In this exercise, we look for the thickness of a film with (11-20) faces at which AlInP2 (R3m) has an ionisation energy of 5.55 eV, to within 0.02 eV. The calculations use rVV10 in VASP. Before these calculations, all structures were relaxed with PBE. Keep in mind that runs exist for 4, 8.1, 12.1 and 16.2 Å only.

Starting at 4 Å, we obtain 5.82 eV. With 8.1 Å, the next run gives 5.64 eV. This is the only direction left, because the first run used the last setting at one end of the range and its value was too high.

That moved toward the target, but not far enough. The next run is further on, at 12.1 Å, and gives 5.55 eV. That is close enough to the target of 5.55 eV, and we stop after three runs.